Which of the films with (11-20) faces meets the ionisation energy requirement

Out of 13 films with (11-20) faces, one with an ionisation energy of 5.734 eV is wanted, within 0.100 eV. The ionisation energy of each candidate is calculated separately, with r2SCAN in VASP 6.6.1.

The following table gives the mean nearest-neighbour distance of the candidates, based on earlier calculations.

| candidate | crystal structure | film | mean nearest-neighbour distance (Å) |
|---|---|---|---|
| GaHgSbTe(11-20) | R3m | 4.4 Å | 2.643 |
| In2SbAs(11-20) | P3m1 | 4.4 Å | 2.643 |
| Ca2BrN(11-20) | R-3m | 7.3 Å | 2.459 |
| SrCuSb(11-20) | P6_3/mmc | 6.7 Å | 2.753 |
| Al2InPN2(11-20) | P3m1 | 6.9 Å | 1.963 |
| RbAsF6(11-20) | R-3 | 11.4 Å | 1.892 |
| PdAs2O6(11-20) | P-31m | 4.9 Å | 1.777 |
| CdTe(11-20) | wurtzite | 9.2 Å | 2.787 |
| AlCdAsSe(11-20) | R3m | 4.1 Å | 2.428 |
| MgScGaO4(11-20) | R3m | 6.6 Å | 1.927 |
| NaBiF4(11-20) | R-3m | 8.0 Å | 2.235 |
| CdS(11-20) | wurtzite | 8.3 Å | 2.487 |
| Tl3AsSe3(11-20) | R3m | 9.8 Å | 2.683 |

In earlier results for films with (11-20) faces, the mean nearest-neighbour distance and the ionisation energy mostly move in opposite directions, so that a larger mean nearest-neighbour distance tends to mean a lower ionisation energy. The candidates are picked with this in mind.

The first candidate is RbAsF6(11-20), and its ionisation energy comes out at 9.914 eV. That is too high. A candidate with a larger mean nearest-neighbour distance is needed, so CdTe(11-20) (2.787 Å) comes next and gives 5.687 eV. That value is close enough to 5.734 eV, so this crystal is the one sought, found after two runs.